Crystals of space group Amm2 screened for a target volume per atom

Which of 11 crystals of space group Amm2 has a volume per atom of 10.9 Å³, to within 0.2 Å³? Candidates are calculated one after another with PET-OMAD-S in UPET 0.3.1. The mean atomic mass of each candidate is already known and is listed below.

| candidate | mean atomic mass (u) |
|---|---|
| Ta2Ru3MoSi3 | 94 |
| ZrTi7N4 | 40 |
| Zr3HfSi8 | 56 |
| Sc5GaN6 | 32 |
| Na4Au2TeC | 78 |
| Zn3GaPt3Sn | 121 |
| Sc3BN4 | 25 |
| ZrHf3O8 | 63 |
| HfWO5 | 63 |
| ZrHf3N2 | 109 |
| CrMoO6 | 30 |

For crystals of space group Amm2, previous results show a tendency for the volume per atom to be larger where the mean atomic mass is higher. This is used to guide the search.

Na4Au2TeC is taken as the starting candidate, and its volume per atom is found to be 23.5 Å³. Too high, so Sc3BN4 is tried next, with a lower mean atomic mass of 25 u. Its result is 10.9 Å³. This lies within the tolerance around the target of 10.9 Å³, so this crystal is the one sought. The search required two runs.